Using PBEsol in GPAW, we look for the biaxial strain in the (001) plane that brings the strain normal to the plane of Cs2KInI6 (Fm-3m) to 0.8 %, within 0.1 %. The runs can only be made at the following settings: -2.4, -1.2, +1.2 and +2.4 %.

At +2.4 %, the first run gives a value of -0.7 %. We know that a crystal that is stretched in a plane usually gets thinner across it. With the current value too low, this points to +1.2 % as the next setting, which gives -0.4 %. A straight line through the last two runs reaches the target at about -3.6 %. The nearest available setting is -2.4 %, which gives 0.8 %. With this result close enough to 0.8 %, the search ends after three runs.